## Selecting from crystals that contain silicon by minimum direct gap

For 10 crystals that contain silicon, LDA calculations in CP2K 2026.2 determine the minimum direct gap one crystal at a time until one matches 1.3 eV within 0.1 eV. The following table gives the known mean atomic mass for all candidates.

```
candidate                  mean atomic mass (u)
Si3Ge2Sn (Imm2)                              58
MgSiAsP (I2_12_12_1)                         40
Si5Ge3 (Amm2)                                45
SiPbO3 (cubic perovskite)                    57
Si3CO8 (Fmm2)                                19
Si3Ge5 (Pmm2)                                56
Si4SnC5 (I-4)                                29
SiC (wurtzite)                               20
Si5GeSn2 (P-42m)                             56
SiSnC3 (R3m)                                 37
```

This trend holds for crystals that contain silicon in earlier results: as the mean atomic mass gets higher, the minimum direct gap mostly gets smaller. It guides which candidate comes next. The first candidate is Si5GeSn2, with a minimum direct gap of 0.3 eV. Since the value is too low, we move to a lower mean atomic mass and calculate Si5Ge3 (45 u), which yields 0.5 eV. To raise the value, the next candidate is MgSiAsP, with a lower mean atomic mass of 40 u. It gives 1.3 eV. This meets the target: MgSiAsP gives 1.3 eV.